The aim is to find the strain along [100] under uniaxial stress at which GaAlAs2 (Cm) has a transverse strain of -0.15 % to within 0.04 %. Each run is a GFN1-xTB calculation in tblite. Calculations are available only at -1.5, -0.75, +0.75 and +1.5 %.

A first calculation at -0.75 % returns 0.19 %. The value so far is too high. Since a crystal that is stretched in one direction usually shrinks across it, the next run uses +1.5 %, which gives -0.35 %.

A straight line through the last two results puts the target near +0.67 %. We run the nearest available setting, +0.75 %, and get -0.18 %. This is within the tolerance, so the search ends after three runs.